Here the goal is a volume per atom of 32.5 Å³ for AlGaInSb3 (P3m1), within 0.1 Å³, and the setting to vary is biaxial strain in the (0001) plane. All runs use PBE in GPAW. As for the grid, it covers 0, +0.5, +1 and +1.5 % and nothing in between, since no other settings could be run.

At +1.5 %, the first calculation comes out at 32.7 Å³. The value so far is too high. Since stretching a crystal usually gives it more volume, the next setting to try is +1 %, which gave 32.5 Å³. That is within tolerance of the target, so the search stops here.